The question here is at which biaxial strain in the (0001) plane the strain normal to the plane of ZrHfCN (R3m) reaches 1.2 %, within 0.1 %. I answered it with PBE calculations in VASP 6.6.1. Only a fixed set of settings could be run, namely -2, -1, +1 and +2 %.

The starting point was +2 %, where the value came out as −1.2 %.

It is known that a crystal that is stretched in a plane usually gets thinner across it. Because the current value was too low, this pointed to +1 % as the next setting, and the run there gave −0.6 %.

According to a linear estimate, the target lies at about −2.0 %. The run at −2 %, as close to this as the settings allow, gave 1.2 %.

The result meets the target of 1.2 % within the tolerance, which ended the search after three runs.